Among 15 crystals of space group R-3m, we searched for one with a basal-plane phonon-limited resistivity at 300 K of 55.1 μΩ cm to within 2.0 μΩ cm. Each candidate was calculated in turn with PBEsol as implemented in the unnamed plane-wave code.

Previous calculations give the Fermi velocity of all candidates. They are summarised in the table that follows.

| candidate | mean Fermi velocity (×10⁵ m/s) |
|---|---|
| HfNbB2 | 6.46 |
| PdRhO2 | 5.36 |
| GaInP2 | 7.16 |
| HfTiN2 | 6.66 |
| AgPt | 8.50 |
| AlPt | 9.82 |
| Ti2CO | 4.90 |
| CaGe2 | 4.57 |
| BaSi2 | 3.82 |
| ZrAlC2 | 4.44 |
| InCd2N | 5.17 |
| ZrTaC2 | 7.27 |
| Ti2AsC | 2.98 |
| Hf2C | 3.92 |
| Sc2AsS | 6.23 |

Among crystals of space group R-3m, a higher Fermi velocity mostly goes with a lower basal-plane phonon-limited resistivity at 300 K, according to earlier results. We use this to guide the search. ZrTaC2 was calculated first and gave a basal-plane phonon-limited resistivity at 300 K of 16.1 μΩ cm. With the result below the target, we turned to Hf2C, whose Fermi velocity of 3.92 ×10⁵ m/s is lower. It yielded 20.8 μΩ cm. To raise the result, the next candidate needed a lower Fermi velocity. Ti2AsC, with 2.98 ×10⁵ m/s, gave 53.1 μΩ cm. After three runs, Ti2AsC gave 53.1 μΩ cm, which meets the target of 55.1 μΩ cm.